Finding the thickness of a film with (11-20) faces at which Y2C (R-3m) reaches a target work function

At which thickness of a film with (11-20) faces does the work function of Y2C (R-3m) reach 2.802 eV, within 0.005 eV? This question is answered by calculations with r2SCAN in GPAW. Only the settings 5.3, 7.1, 8.9 and 10.7 Å can be used in the calculations.

At 10.7 Å, the calculation yields 2.767 eV. An extreme setting was tried first. Its result falls short of the target, which leaves settings on one side only. Next: 8.9 Å, with 2.802 eV. The result falls within the tolerance, and the search stops after two runs.